A target minimum direct gap among crystals that contain tin

One at a time, 15 crystals that contain tin are calculated with PBE+rVV10L in VASP 6.6.1 until one has a minimum direct gap of 0.979 eV, within 0.100 eV. Crystal structures were relaxed with PBEsol before these calculations.

Each candidate's mean atomic mass is known beforehand. The values are as follows.

| candidate | structure | mean atomic mass (u) |
|---|---|---|
| InCuSn2P4 | I-4 | 67.46 |
| CdSnO3 | C2/m | 55.82 |
| SnO2 | Pbcn | 50.24 |
| Hf3SnO8 | P-4m2 | 65.18 |
| ZnAg2SnS4 | I-42m | 66.01 |
| CdSnO3 | R-3 | 55.82 |
| CdSnO3 | Pnma | 55.82 |
| SrCaSn2O6 | P4/mmm | 46.11 |
| ZnAg2SnS4 | I-4 | 66.01 |
| Ca2SnO4 | Pbam | 37.55 |
| Si5SnC6 | P3m1 | 27.60 |
| ZrSnS4 | I-4 | 56.36 |
| Sn2CO6 | C2 | 38.38 |
| Si4Ge5Sn | Cm | 59.42 |
| Ti2SnPbO6 | P4/mmm | 51.76 |

For crystals that contain tin, earlier results link a higher mean atomic mass with a smaller minimum direct gap in most cases. That trend steers the choice of candidate. The search starts with SnO2, whose minimum direct gap comes out at 1.307 eV. That is too high, so next comes a crystal with a higher mean atomic mass: CdSnO3 (C2/m), at 55.82 u. It gives 0.536 eV. A straight line through the last two results puts the target at a mean atomic mass of about 52.61 u. Of those left, Ti2SnPbO6 comes nearest (51.76 u) and gives 1.012 eV. This is the crystal that was looked for, so the search ends here.